## The pressure at which LiTaO3 (R-3c) attains a prescribed mean nearest-neighbour distance

At which pressure does LiTaO3 (R-3c) reach a mean nearest-neighbour distance of 1.9535 Å, within 0.0060 Å? This is answered with r2SCAN calculations in the unnamed code. Only the settings 0, 4, 8, 12 and 16 GPa are available for calculation.

At 4 GPa, the first run yields 1.9367 Å. The last result was too low. The relevant physical fact is that pressure usually brings the atoms closer together. Accordingly, 0 GPa was chosen next. This run gave 1.9676 Å. Between 0 GPa and 4 GPa there is no further setting to try. The results for these two settings enclose the target of 1.9535 Å. Neither is close enough to it. The best available choice is 0 GPa, which gives 1.9676 Å. A linear estimate puts the target at about 1.8 GPa.